Which of 10 crystals of space group P-6 has a mean nearest-neighbour distance of 2.9555 Å, within 0.0400 Å, is determined by calculating the mean nearest-neighbour distance of one candidate at a time with PET-OMat-S in UPET.

For each candidate, the mean atomic mass is known in advance. The values are as follows.

| candidate | mean atomic mass (u) |
|---|---|
| NbRuN2 | 55.50 |
| TaWN2 | 98.20 |
| Ca2Hg2TeC | 103.49 |
| BaHgPbSe3 | 130.34 |
| Ca2CuS3 | 39.98 |
| TaNbWC3 | 82.29 |
| HfSn5O6 | 72.34 |
| Mn3Co3SbAsP | 63.25 |
| V3Al3N8 | 24.70 |
| LaYH6O6 | 23.56 |

Earlier results for crystals of space group P-6 show that those with a higher mean atomic mass mostly have a larger mean nearest-neighbour distance. This guides the choice of candidates.

1. The first candidate is TaWN2, with a calculated mean nearest-neighbour distance of 2.0642 Å.
2. With the value too low, the next choice is BaHgPbSe3, whose mean atomic mass of 130.34 u is higher. The calculation gives 2.9285 Å.

The result agrees with the target of 2.9555 Å within the tolerance, and this crystal is therefore the one that was sought.